### Matching a target elastic constant C44 within crystals of space group P6_3/mmc

Problem: from 12 crystals of space group P6_3/mmc, find a crystal with an elastic constant C44 of 163.7 GPa (tolerance 6.0 GPa). The elastic constant C44 is computed with r2SCAN in the unnamed code for one candidate at a time.

Earlier calculations have already determined the volume per atom of each candidate. These values are listed here.

```
candidate  volume per atom (Å³)
Ti3SiC2                  12.006
GaInO3                   11.503
Nb3AlC2                  13.446
GaInSe3                  24.885
Rb3W2Cl9                 27.541
Ta4SiC3                  12.389
Rb3Cr2Cl9                27.137
Zr2SnC                   18.075
Ge                       22.810
Rb3Mo2Cl9                27.764
GaCuO2                   10.887
Ti2InGe                  19.397
```

For crystals of space group P6_3/mmc, earlier results suggest that a larger volume per atom usually comes with a lower elastic constant C44, so the choice follows that trend.

For Rb3Cr2Cl9, chosen first, the result is 4.7 GPa.

The result is below the target. The next candidate should have a smaller volume per atom, and Ta4SiC3 (volume per atom 12.389 Å³) gives 234.2 GPa.

Linear estimate from the last two results: the target should lie at a volume per atom near 16.919 Å³. The closest remaining candidate is Zr2SnC, with 18.075 Å³. Its result is 96.1 GPa.

Joining the last two results by a straight line gives a volume per atom of about 15.292 Å³ for the target. Among those left, Nb3AlC2 is closest, at 13.446 Å³, and it gives 159.6 GPa.

Its result lies within the tolerance, so this is the crystal that was looked for.